The task is to find, among 11 crystals that contain sulfur, a crystal whose volume per atom is 24.213 Å³ to within 0.400 Å³. Candidates are computed one by one with LDA in SIESTA. As a guide, the following table lists the mean atomic mass of each candidate, which is known beforehand.

| candidate | mean atomic mass (u) |
|---|---|
| Li2BiSbS4 (Pmma) | 59.11 |
| AsS (rock salt) | 53.49 |
| ZrTiS4 (I-4m2) | 44.56 |
| BiSb3Te5S (R3m) | 124.43 |
| Zr4Te2Se3S3 (Pm) | 79.43 |
| GeSeS (P2_1/m) | 61.22 |
| NaCrS2 (R-3m) | 34.78 |
| InCdSbS (R3m) | 95.26 |
| W4Se7S (Cm) | 110.02 |
| HfS2 (P6_3mc) | 80.87 |
| ZnCu2SnSe3S (Cm) | 72.52 |

For crystals that contain sulfur, previous results suggest that the volume per atom is mostly larger where the mean atomic mass is higher. The choice is guided by this. For the first candidate, ZnCu2SnSe3S, the calculation gives 21.789 Å³. To bring the value up, we pick InCdSbS, whose mean atomic mass of 95.26 u is higher. This yields 29.079 Å³. From a straight line through the last two results, the target should lie at a mean atomic mass of about 80.08 u. Among the remaining crystals, Zr4Te2Se3S3 is closest with 79.43 u. Its result is 23.965 Å³. This result is within the tolerance of the target value, so the search stops, having needed three runs.